# A search among crystals that contain oxygen for a target minimum direct gap

Calculations with HSE06@PBE in GPAW are used to find, among 12 crystals that contain oxygen, a crystal with a minimum direct gap of 7.55 eV, within 0.10 eV. The candidates are treated one at a time. Structural relaxation had been carried out beforehand with PBEsol, and the resulting structures were used without further change. The mean atomic mass of each candidate is already known and is listed in the following table.

| candidate | structure | mean atomic mass (u) |
|---|---|---|
| BaSrZrSnO6 | Pmmm | 53.1 |
| NaH2ClO | Cmcm | 15.3 |
| SrBiSbO6 | P312 | 57.2 |
| Sr3ZrSn2O9 | Pmm2 | 49.0 |
| MgIn2O4 | spinel | 45.4 |
| MgZnO2 | Pmc2_1 | 30.4 |
| MgSiO3 | R3c | 20.1 |
| Mg3CdHg4O8 | Pm | 69.7 |
| Si4GeSnO12 | C2 | 27.5 |
| Ca2Mg2OF6 | Pmmn | 23.5 |
| LaAgO2 | P6_3/mmc | 69.7 |
| Sr2PtSeO6 | C2/m | 54.5 |

In selecting candidates, use is made of the observation, based on earlier results for crystals that contain oxygen, that a higher mean atomic mass is mostly associated with a smaller minimum direct gap.

1. The calculation for MgIn2O4, taken first, gives 3.45 eV.
2. The result is below the target, which points to a crystal with a lower mean atomic mass. For MgSiO3, with a mean atomic mass of 20.1 u, the value obtained is 7.52 eV.

The deviation from the target lies within the tolerance. This crystal is accordingly the one sought, found after two runs.